The task is to find the biaxial strain in the (0001) plane at which CaMgTe2 (P3m1) has a maximum zone-centre phonon frequency without LO shift of 227.91 cm⁻¹, within 0.80 cm⁻¹. Each trial is a PBEsol calculation in VASP 6.6.1. It should be borne in mind that the computations are limited to 0, +1.2, +2.4 and +3.6 %.

The opening run is made at 0 %, and it returns 243.97 cm⁻¹. The opening run, at an extreme setting, gave too high a value. That leaves settings on a single side. Next is +2.4 %, with a result of 234.04 cm⁻¹. A straight line through the last two runs reaches the target at about +3.9 %. The nearest available setting is +3.6 %, which gives 227.53 cm⁻¹. This is within the tolerance, so the search stops here.